For Ba2NbBiO6 (P4/mmm), the pressure yielding a change in volume per atom of −6.28 % to within 0.30 % is sought. MACE-MPA-0 calculations with MACE are used for this purpose. The accessible settings were limited to 2.5, 5, 7.5 and 10 GPa, and no intermediate values were considered.

An initial run at 10 GPa yields −7.78 %.

The value from the first run at an extreme setting was found to be too low, which left settings on one side only. 7.5 GPa was taken next and gave −6.13 %.

The target of −6.28 % is thus met within the tolerance, and no further runs were required.